## Screening films that contain indium by ionisation energy

We look for a crystal among 10 films that contain indium with an ionisation energy of 6.334 eV. A deviation of up to 0.050 eV is accepted. Each candidate is calculated separately with GPAW 26.7.0 at the PBE0@PBE level. We did not relax the structures again here. They had already been relaxed with LDA. For each candidate, the band gap is known from earlier calculations. The table lists these values.

```
candidate,crystal structure,film,band gap (eV)
In5Bi2Sb3(110),–,"11 Å, Bi at the surface",1.7
Ga2InAs3(100),Imm2,6.1 Å,1.5
In5Sb3As2(110),–,"11 Å, As at the surface",1.6
Al2InAs3(100),I-4m2,8.2 Å,2.3
InSb(110),–,"11 Å, Sb at the surface",1.7
In5Sb3P2(110),–,"11 Å, P at the surface",1.4
InHO2(100),Pmn2_1,9.8 Å,4.3
In2SbAs(110),–,"9 Å, As at the surface",1.8
InAlN2(11-20),P3m1,4.9 Å,2.5
InP(110),zinc blende,12.4 Å,2.5
```

Earlier results for films that contain indium show a trend. Those with a larger band gap mostly have a higher ionisation energy. We use this to guide the choice.

The search begins with In5Bi2Sb3(110), which gives 4.760 eV. Below target. The next choice is InAlN2(11-20), with a larger band gap of 2.5 eV. Its result is 6.304 eV. This crystal matches the target within the tolerance. The search is done.